For CsI (CsCl type), we look for the pressure that gives a density of 5.99 g/cm³ (within 0.08 g/cm³). Calculations with r2SCAN in VASP will tell us. Our choice is limited to 0, 2, 4 and 8 GPa. Any other setting is outside what we can compute.

The first run is at 4 GPa. It gives 5.35 g/cm³. We are too low at the moment. Recall that pressure raises the density. This points us to 8 GPa, which gives 5.94 g/cm³. That is within the tolerance, so the search ends.